Question: which of these 9 crystals that contain aluminium reaches a formation energy of −2.565 eV/atom, within 0.100 eV/atom? We answer it with LDA in GPAW, one candidate per run.

Here is the mean nearest-neighbour distance for each candidate, taken from earlier calculations.

| candidate | structure | mean nearest-neighbour distance (Å) |
|---|---|---|
| Al5W | P6_322 | 2.7174 |
| AlPtPb | Imma | 2.6957 |
| Mg2TaAlO6 | P4/mmm | 1.9661 |
| ScAlBi2O6 | R3 | 1.9995 |
| Al4As3P | I-42m | 2.3931 |
| AlBN2 | R3m | 1.6302 |
| Al2PdGe2 | P-3m1 | 2.5909 |
| Al3Ag5 | C2 | 2.7240 |
| Al3Ni2Rh | P-3m1 | 2.4827 |

Among crystals that contain aluminium, the formation energy is mostly higher where the mean nearest-neighbour distance is larger. This is known from earlier results. We choose candidates with it in mind.

The search begins with AlPtPb, which gives −0.357 eV/atom. The result is too high, so we go to a smaller mean nearest-neighbour distance. The next candidate is Mg2TaAlO6 (mean nearest-neighbour distance 1.9661 Å). We get −2.826 eV/atom. A straight line through the last two results reaches the target at a mean nearest-neighbour distance of about 2.0432 Å. The nearest remaining candidate is ScAlBi2O6, with 1.9995 Å. We get −2.560 eV/atom. The search ends here, after three runs. This is the crystal we looked for.